Task: find the strain along [0001] under uniaxial stress at which Sc5Al2N7 (R-3m) has a volume per atom of 10.584 Å³, give or take 0.010 Å³. Each run uses PBE in VASP 6.6.1. Calculations can be run at -2, -1, 0, +1 and +2 %, and at no other setting.

A first calculation at 0 % gives 10.659 Å³.

The result so far is too high. Physics gives a guide here: stretching a crystal usually gives it more volume. Following it, we choose -1 % and obtain 10.589 Å³. That is close enough to 10.584 Å³. The search stops after two runs.